The question is which of 11 films with (100) faces has a work function of 4.9 eV, to within 0.1 eV. Candidates are calculated one after the other with PBEsol in VASP 6.6.1.

The table below lists the mean nearest-neighbour distance for each candidate. These values come from earlier calculations.

```
candidate       crystal structure    film  mean nearest-neighbour distance (Å)
CoReB(100)                   Pnma  11.1 Å                                 2.13
NbAl3(100)                 I4/mmm   5.8 Å                                 2.69
RuP2(100)                    Pnnm  12.8 Å                                 2.25
VRh2Sn(100)                I4/mmm   6.0 Å                                 2.64
ZrSiTe(100)                P4/nmm   5.5 Å                                 2.73
AlCuAg(100)                  C2/m  13.1 Å                                 2.64
TaPt3(100)                   Pmmn   4.6 Å                                 2.61
CsFe2SiAs(100)               I4mm   3.7 Å                                 2.52
TiMnSi2(100)               Pmn2_1   7.5 Å                                 2.38
Al2Cd(100)                   Immm   4.3 Å                                 2.90
Ni5Pd2(100)                  C2/m   4.0 Å                                 2.40
```

Earlier results for films with (100) faces show that the mean nearest-neighbour distance and the work function mostly move in opposite directions. This trend guides the choice of candidates.

For the first candidate, CsFe2SiAs(100), the work function is 4.0 eV.

The value falls short of the target, so the search moves to a smaller mean nearest-neighbour distance. The next candidate, CoReB(100), has 2.13 Å. It yields 5.4 eV.

A straight line through the last two results puts the target at a mean nearest-neighbour distance of about 2.27 Å. Of the remaining candidates, RuP2(100) comes nearest, with 2.25 Å. It gives 5.0 eV.

With this result the sought crystal is found. The search is complete.